We calculate the density of GaInSbP (P3m1) with PBE in the unnamed plane-wave code at several values of the biaxial strain in the (0001) plane until it equals 5.097 g/cm³ within 0.020 g/cm³. The available settings are -2, -1, 0, +1 and +2 %, and no others.

At +1 %: 4.865 g/cm³. The value is too low. Since stretching a crystal usually lowers its density, the next setting is -1 %, which gives 5.018 g/cm³. A straight line through the last two runs reaches the target near -2.0 %. The nearest available setting, -2 %, gives 5.092 g/cm³. The target of 5.097 g/cm³ is met within the tolerance, and the search stops here.